The thickness of a film with (110) faces at which AlP (zinc blende) has an electron affinity of 4.334 eV (tolerance 0.040 eV) is determined from a series of r2SCAN+D3(BJ) calculations with GPAW. All structures had been relaxed with PBEsol before these calculations. Calculations are available only at 3.9, 7.7, 11.6 and 15.5 Å.

Run 1: 15.5 Å, result 4.467 eV. The value from the first run, taken at the outermost setting, was too high. This left one side of the range open, and 11.6 Å was tried next, with the result 4.464 eV. Since the change was in the right sense but too small, 7.7 Å is tried next, giving 4.354 eV. The deviation from the target 4.334 eV is within the tolerance, so the search stops here.